For NbSn3S8 (P-3m1), the pressure yielding a density of 4.722 g/cm³ to within 0.010 g/cm³ is sought. LDA calculations with VASP 6.6.1 are used for this purpose. Only the settings 0, 0.5, 1 and 2 GPa were accessible to the calculations.

An initial run at 0.5 GPa yields 4.657 g/cm³.

The current value was too low. Given that pressure raises the density, a run at 2 GPa was carried out, and 4.823 g/cm³ was found.

A linear estimate from the last two runs places the target near 1.09 GPa, so the closest available setting, 1 GPa, is used next and yields 4.718 g/cm³.

The tolerance is therefore satisfied, and the search was completed after three runs.